**Finding the biaxial strain in the (001) plane that gives MoO3 (P2_1/m) a chosen minimum direct gap**

Runs with r2SCAN+rVV10 in VASP are used to find the biaxial strain in the (001) plane that brings the minimum direct gap of MoO3 (P2_1/m) to 2.983 eV, within 0.010 eV. Calculations are available only at -1.5, -1, -0.5 and 0 %.

Starting at 0 %, the value is 3.135 eV.

At the first setting, which lies at one end of those available, the value is too high. It follows that the next candidate is -1 %. This run gives 2.977 eV.

That lies close enough to the target of 2.983 eV, and the search stops here.